Finding the pressure that gives ZnPbS2 (R-3m) a target volume per atom

We want the volume per atom of ZnPbS2 (R-3m) to come to 20.92 Å³, give or take 0.08 Å³, and we look for the pressure that does this. Each run is an LAK calculation in VASP. Only 0, 2, 4 and 6 GPa can be chosen as settings for a run.

At 0 GPa, the starting point, the result is 22.00 Å³. So far the result is too high. We know that pressure lowers the volume per atom, and this tells us which side to move to. The next setting is 4 GPa, and it gives 20.88 Å³. This matches the target of 20.92 Å³ within the tolerance, so the search stops after two runs.